We look for the pressure that brings the lattice parameter c of Ta2O5 (Cmmm) to 3.8443 Å, with a tolerance of 0.0020 Å. The calculations use PBEsol as implemented in VASP. We can run calculations at 0, 2.5, 5 and 7.5 GPa, and at no other settings.

At 0 GPa, the starting point, the result is 3.8655 Å. It is well established that pressure usually shortens the lattice parameters. With the current value too high, the sensible next choice is 5 GPa, and it yields 3.8432 Å. With 3.8432 Å at 5 GPa, the target of 3.8443 Å is reached, after two runs. Interpolated between the runs, the exact target of 3.8443 Å falls at approximately 4.75 GPa.